The question is which of 10 crystals that contain yttrium has an elastic constant C44 of 146 GPa, within 4 GPa. The elastic constant C44 is calculated for one candidate at a time with PET-OMAD-S+D3(BJ) in UPET. Earlier calculations provide the formation energy for all candidates. The table gives them.

```
candidate   structure  formation energy (eV/atom)
YScAl2N4        P-42m                     −1.4722
YAgSe2           P3m1                     −1.1581
YSc2N3         I4/mmm                     −2.0955
Y2Al2In3N7        R3m                     −0.8334
Y2ScGaN4         R-3m                     −1.5692
Y3Sc2InN6       P-3m1                     −1.7086
Y2ScGaN4          R3m                     −1.5611
YScGa2N4         R-3m                     −1.1339
YGaIn4N6        P-3m1                     −0.3156
Y3Sc2N5          R-3m                     −2.0529
```

This search draws on earlier results for crystals that contain yttrium. In those, the elastic constant C44 was mostly lower when the formation energy was higher. The next candidate is chosen accordingly.

The first candidate is Y2Al2In3N7. Its elastic constant C44 comes out as 98 GPa. The result falls short. Next comes YScAl2N4, with a lower formation energy of −1.4722 eV/atom. The calculation gives 32 GPa. The step to YScAl2N4 went the wrong way. The rule of thumb does not always hold. The formation energy is one factor among others. A result that is too low calls for a lower formation energy. The candidate YSc2N3 has −2.0955 eV/atom. It yields 144 GPa. This crystal is the one that was looked for.